## Which biaxial strain in the plane normal to [111] gives GaSb (zinc blende) the pressure we want?

Using r2SCAN in the unnamed plane-wave code, I look for the biaxial strain in the plane normal to [111] at which the pressure of GaSb (zinc blende) equals −1.90 GPa, within 0.08 GPa. Runs are available at +0.42, +1.25, +1.67, +2.08 and +2.5 % and at no other setting.

I start at +1.25 % and get −0.98 GPa. With the value too high, I look at what we know: stretching a crystal lowers the pressure in it. This points me to +1.67 %, and that run gives −1.28 GPa. According to a linear estimate from the last two runs, about +2.54 % should hit the target. The nearest available choice is +2.5 %. It yields −1.85 GPa. Close enough: the search finishes here, after three runs in total.